Calculations with PBEsol+D3(BJ)+U in VASP were used to find the biaxial strain in the (0001) plane at which ZnCdSeS (P3m1) attains a minimum direct gap of 0.719 eV, within 0.007 eV. Results can be obtained at -2.25, -1.5, -0.75 and 0 %, and at no other settings.

The search was begun at 0 %, where 0.762 eV was obtained.

Since the first run, at the outermost setting, gave too high a value, only one direction was left open. Accordingly, -0.75 % was examined next, and 0.723 eV was obtained. This result is within the tolerance, so the search was concluded.